Reaching a target change in volume per atom in GaN (zinc blende) by varying the pressure

The question: at which pressure does the change in volume per atom of GaN (zinc blende) reach −2.00 %, within 0.10 %? Calculations with PBEsol in VASP 6.6.1 answer it. Only the settings 2, 4, 6 and 8 GPa are open to us.

We begin at 6 GPa. The result is −2.93 %.

We are below the target. To learn the direction, a second run is needed. At 2 GPa it gives −1.02 %.

Fitting a straight line to the last two runs gives about 4.1 GPa. So the next run is at 4 GPa. It gives −2.00 %.

That result is close enough to the target of −2.00 %. The search stops here.

For reference, the next table gathers all of these runs in the order in which they were done.

\begin{tabular}{lr}
\hline
pressure (GPa) & change in volume (\%) \\
\hline
6 & -2.93 \\
2 & -1.02 \\
4 & -2.00 \\
\hline
\end{tabular}